# Finding the biaxial strain in the (001) plane that gives FeW (Cmmm) a chosen density

Using MACE-MPA-0 in MACE 0.3.16, we search for the biaxial strain in the (001) plane at which the density of FeW (Cmmm) comes to 15.09 g/cm³, allowing a deviation of 0.02 g/cm³. The setting must come from the list -3.6, -2.4, -1.2 and 0 %, as these are the only values at which a run is possible.

A first calculation at 0 % returns 14.70 g/cm³. The value so far is too low. Since stretching a crystal usually lowers its density, the next run moves to -2.4 %, which gives 14.97 g/cm³. The last two runs, joined by a straight line, point to roughly -3.5 %. We choose -3.6 %, the nearest available setting, and find 15.10 g/cm³. The result is close enough to the target of 15.09 g/cm³, so no further run is needed.